The task is to find which of 12 crystals of space group P6_3/mmc has a mean nearest-neighbour distance of 2.86 Å, to within 0.05 Å. Calculations with PBEsol in Quantum ESPRESSO give the mean nearest-neighbour distance of one candidate at a time.

Each candidate's mean atomic mass is known in advance, as the following table shows.

```
candidate  mean atomic mass (u)
Cu3Au                        97
Mn3W2Si                      93
BaLiP                        58
LaAl3C3                      37
CsHgSb                      152
CrBeN2                       22
LiZn3                        51
Ru2B3                        47
GaCuS2                       49
CsNa2                        60
Ti3Sn                        66
NbC                          52
```

Among crystals of space group P6_3/mmc, a higher mean atomic mass mostly goes with a larger mean nearest-neighbour distance, as earlier results show. The search uses this to pick candidates.

We begin with CrBeN2 and obtain 1.90 Å. That is too low, so the next candidate has a higher mean atomic mass: Ti3Sn, at 66 u. It gives 2.88 Å. This crystal fits the target of 2.86 Å, and the search concludes after two runs in total.